For TeO3 (Pnma), the task is to find the thickness of a film with (100) faces at which the band gap equals 0.598 eV to within 0.020 eV. The runs below are RPBE calculations done in GPAW. The structures used here come from an earlier relaxation with PBE, not with the method of the present calculations. The runs can only be made at the following settings: 5.3, 7.9, 10.6 and 13.2 Å.

At 5.3 Å, the first run gives a value of 0.662 eV.

The first run was made at an extreme setting, and the result was above the target. This leaves settings on one side only. We therefore try 7.9 Å next and obtain 0.587 eV.

That is close enough to 0.598 eV, and no further runs are needed.